### Band gap of LuNbSi2O8 (I-4m2) as a function of biaxial strain in the (100) plane

Target: a band gap of 3.082 eV for LuNbSi2O8 (I-4m2), within 0.010 eV. Variable: biaxial strain in the (100) plane. Method: r2SCAN in VASP. Structures: relaxed first with PBEsol, a separate method. The calculations can be done at 0, +1.2, +2.4 and +3.6 % and at no other setting.

A first calculation at 0 % yields 3.276 eV.

A value that is too high at an end setting leaves one direction open. The search takes that direction. +1.2 % gives 3.177 eV.

By a linear estimate the target lies near +2.4 %. The nearest setting available is +2.4 %. Result: 3.080 eV.

The result is close enough to the target 3.082 eV. No further run is needed.